One of 15 films with (10-10) faces that contain magnesium is to be identified whose density of states near the Fermi level comes to 0.84 states/eV per atom, within 0.03 states/eV per atom. The candidates are calculated in turn with PBEsol in VASP 6.6.1.

The mean nearest-neighbour distance of each candidate is known from earlier calculations and is listed in the following table.

| candidate | crystal structure | film | mean nearest-neighbour distance (Å) |
|---|---|---|---|
| Y3Mg3InTl2(10-10) | – | 13 Å, In at the surface | 2.98 |
| Y3Mg3Tl2Au(10-10) | – | 13 Å, Au at the surface | 2.86 |
| MgInPtSi(10-10) | – | 7 Å, In at the surface | 2.56 |
| MgPdO2(10-10) | R-3m | 4.4 Å | 2.00 |
| MgAl2AgAu2(10-10) | P-3m1 | 15.5 Å | 2.65 |
| Mg2Zn3CuO6(10-10) | – | 10 Å, Cu at the surface | 1.98 |
| Y3Mg3AlTl2(10-10) | – | 13 Å, Al at the surface | 2.94 |
| Sr5Mg(10-10) | R32 | 8.1 Å | 3.61 |
| BaMg2(10-10) | P6_3/mmc | 5.7 Å | 3.26 |
| CaMg2(10-10) | P6_3/mmc | 16.1 Å | 3.21 |
| SrMg2(10-10) | P6_3/mmc | 16.7 Å | 3.31 |
| MgScPtSi(10-10) | P6_3mc | 3.7 Å | 2.45 |
| Mg5Pb(10-10) | P-62m | 19.3 Å | 3.14 |
| YMg2(10-10) | P6_3/mmc | 5.2 Å | 3.06 |
| Mg(10-10) | hcp | 22.0 Å | 3.13 |

The selection relies on a trend found earlier for films with (10-10) faces that contain magnesium: a larger mean nearest-neighbour distance mostly accompanies a higher density of states near the Fermi level.

Sr5Mg(10-10) is calculated first and gives 1.16 states/eV per atom.

Being above the target, the result points to a crystal with a smaller mean nearest-neighbour distance. For Mg(10-10), with 3.13 Å, the calculation gives 0.47 states/eV per atom.

The last two results, connected by a straight line, point to a mean nearest-neighbour distance of about 3.39 Å. The next candidate is therefore SrMg2(10-10), whose mean nearest-neighbour distance of 3.31 Å is closest. Its result is 0.84 states/eV per atom.

Since this crystal matches the target of 0.84 states/eV per atom, the search concludes with it.